Using the biaxial strain in the (110) plane to reach a target volume per atom for Ge3Pb (P-4m2)

In this example, the question is at which biaxial strain in the (110) plane the volume per atom of Ge3Pb (P-4m2) reaches 26.785 Å³, within 0.030 Å³. To answer it, we run calculations with r2SCAN in VASP 6.6.1. For this question, the allowed settings are -1, -0.5, 0, +0.5 and +1 %. A run at any other setting is not possible.

The first calculation, at 0 %, gives 27.096 Å³. So far the value is too high. Since stretching a crystal usually gives it more volume, the next setting should lie on the side this points to, so we try −0.5 %. It gives 26.945 Å³.

Next, we draw a straight line through the last two points. It meets the target near −1.03 %, so we run at −1 %, the closest setting, and get 26.791 Å³. This result is close enough to the target of 26.785 Å³, and the search stops here after three runs.